Finding the strain along [100] under uniaxial stress at which BaZn2As2 (Pnma) reaches a target density

At which strain along [100] under uniaxial stress does the density of BaZn2As2 (Pnma) come to 6.44 g/cm³, within 0.01 g/cm³? This was determined from LDA calculations in GPAW. Only the settings -3, -1.5, 0, +1.5 and +3 % are accessible in the present set of runs.

The first run, at -3 %, gives 6.49 g/cm³.
At this stage the result was too high. It is known that stretching a crystal usually lowers its density, so -1.5 % was chosen next, giving 6.44 g/cm³.
This lies within the tolerance, and the search for 6.44 g/cm³ ended after two runs.